The mean nearest-neighbour distance of Ti2GeC (P6_3/mmc) should come to 2.275 Å, within 0.001 Å. The biaxial strain in the (0001) plane that achieves this is sought with PBEsol in the unnamed code. Runs are possible only at 0, +1, +2 and +3 %.

At 0 %, the first result is 2.258 Å. Current value: too low. It is known that stretching a crystal usually moves its atoms apart. Accordingly, +1 % comes next and gives 2.266 Å. The last two results, joined by a straight line, point to about +2.1 %. At +2 %, the closest setting, the value is 2.275 Å. This lies within the tolerance. Done in three runs.

For reference, the runs in the order they were carried out:

| strain (%) | mean nearest-neighbour distance (Å) |
|---|---|
| 0 | 2.258 |
| 1 | 2.266 |
| 2 | 2.275 |